### Search among films that contain bromine for a target minimum direct gap

Starting from 10 films that contain bromine, candidates were calculated one by one with PBEsol in GPAW to find one with a minimum direct gap of 4.084 eV, within 0.100 eV. Before the search, the mean nearest-neighbour distance of each candidate was already known from earlier calculations:

| candidate | crystal structure | film | mean nearest-neighbour distance (Å) |
|---|---|---|---|
| RbZnBr3(10-10) | P6_3/mmc | 6.4 Å | 2.752 |
| Cs3I2Br(110) | P4/mmm | 12.5 Å | 3.730 |
| CsBrF(110) | I4/mmm | 6.1 Å | 2.569 |
| Rb2IBr(110) | P4/mmm | 7.1 Å | 3.440 |
| MgSn2Br6(10-10) | P-31m | 6.2 Å | 2.694 |
| Rb2SnBr6(111) | Fm-3m | 6.1 Å | 2.817 |
| CsAuBr3(100) | I4/mmm | 11.5 Å | 2.726 |
| CuBr(110) | zinc blende | 7.9 Å | 2.387 |
| Cs2NaBr3(11-20) | P-3m1 | 4.7 Å | 3.117 |
| Tl2BrCl(11-20) | R-3m | 4.5 Å | 2.936 |

Earlier results for films that contain bromine showed that those with a larger mean nearest-neighbour distance mostly had a larger minimum direct gap. This guided the choice of candidates.

The first calculation, for Tl2BrCl(11-20), gave a minimum direct gap of 3.603 eV. The result was below the target, and the next candidate was chosen with a larger mean nearest-neighbour distance. This was Cs2NaBr3(11-20) (3.117 Å), which gave 4.144 eV. With this, the crystal matching 4.084 eV had been found, after two runs.